We search for the strain along [100] under uniaxial stress that sets the density of Hf5TiN6 (P4/mmm) to 12.829 g/cm³ within 0.010 g/cm³. Each run uses PBEsol in Quantum ESPRESSO 7.5. Calculations are available only at -2, -1, 0, +1 and +2 %.

We start at 0 %. This gives 12.778 g/cm³. The result to date is too low. The next step follows from the fact that stretching a crystal usually lowers its density. Setting -1 % gives 12.834 g/cm³. It matches 12.829 g/cm³ within the tolerance. The search ends after two runs. The exact value 12.829 g/cm³ corresponds to roughly -0.91 %, by interpolation between the runs.